Among 9 films that contain oxygen, a crystal is sought with an electron affinity of 3.82 eV, within a tolerance of 0.08 eV. The electron affinity of each candidate is calculated in turn with PBE+U, using SIESTA. Relaxation of the crystal structures was carried out in advance with PBE.

Earlier calculations provide the band gap for every candidate, as given in the following table.

| candidate | crystal structure | film | band gap (eV) |
|---|---|---|---|
| ZrTiO4(100) | Pmn2_1 | 3.9 Å | 4.25 |
| MgTiO3(100) | C2/m | 12.7 Å | 3.63 |
| TiGe2O6(001) | C2 | 5.9 Å | 2.87 |
| Sr2HfTiO6(100) | I4/m | 5.7 Å | 3.79 |
| Mg2Ti3O8(100) | C2/m | 14.6 Å | 2.95 |
| MgCoO2(100) | Pmn2_1 | 6.6 Å | 1.46 |
| Li2VO3(010) | Cc | 8.5 Å | 1.17 |
| V2Mn2O7(110) | C2/m | 5.1 Å | 2.21 |
| NaCuO2(100) | C2/m | 8.6 Å | 0.67 |

The choice is guided by a trend in earlier results for films that contain oxygen: those with a larger band gap mostly show a smaller electron affinity.

MgCoO2(100) is calculated first and gives 2.98 eV. The result lies below the target. A candidate with a smaller band gap is therefore selected, namely NaCuO2(100), at 0.67 eV, and its calculation yields 5.06 eV. A linear estimate from the last two results suggests a band gap of roughly 1.14 eV. Among the candidates left, Li2VO3(010) (1.17 eV) is nearest, and its calculation yields 3.88 eV. With this value, the crystal meets the target of 3.82 eV and the search is complete after three runs.